Calculations with the unnamed plane-wave code, using PBE+D3(BJ)-ATM, are employed to determine the strain along [001] under uniaxial stress at which the electronic permittivity of TiO2 (P4_2/mnm) equals 7.73 to within 0.01. Calculations are, however, available only at -2.4, -1.6, -0.8 and 0 %, so the answer must be drawn from these settings alone.

At 0 %, the calculation yields 7.84.

At the extreme setting tried first, the value came out too high. This leaves only the settings on one side of it, and of these -1.6 % is the next to be tried, yielding 7.73. With the target met to within the tolerance, nothing further is required.